Determination of the share of As replaced by P that gave AlGaIn2As4 (Cm) the wanted lattice parameter c

The task was to find the share of As replaced by P at which the lattice parameter c of AlGaIn2As4 (Cm) reached 7.12 Å, within 0.01 Å. This was determined with PBEsol calculations in the unnamed code. Runs were possible only at 0, 25, 75 and 100 %.

Run one was done at 0 % and gave 7.20 Å.

The search started from an end setting, where the value was found to be too high. This left settings on one side only. 25 % followed and yielded 7.12 Å.

The result met the target of 7.12 Å within the tolerance, so no further runs were made.